The question is at which share of Se replaced by S the mean nearest-neighbour distance of GaIn3Se4 (Pm) equals 2.4576 Å, to within 0.0060 Å. It is answered by PBE+D3(BJ) calculations carried out in the unnamed plane-wave code. Runs are available only at the following settings: 0, 25, 50, 75 and 100 %.

The first run is made at 50 % and gives 2.5038 Å. This is above the target. One run does not show in which direction to move, so a second run is made at 75 %. It gives 2.4846 Å.

Direction correct, step insufficient. Next run at 100 %: 2.4557 Å. This meets the target within the tolerance, which concludes the search.